At which biaxial strain in the (010) plane does the density of La2AlGa3Ni2 (Amm2) reach 6.41 g/cm³, within 0.03 g/cm³? Calculations with PBE in CP2K answer this. Only the values -3, -1.5, 0, +1.5 and +3 % can be sampled in the calculations.

We start at -1.5 %. The result is 6.57 g/cm³. The value is too high at this point. We moved to 0 %, since stretching a crystal usually lowers its density. The new value is 6.43 g/cm³. This is within the tolerance of the target. The search ends here.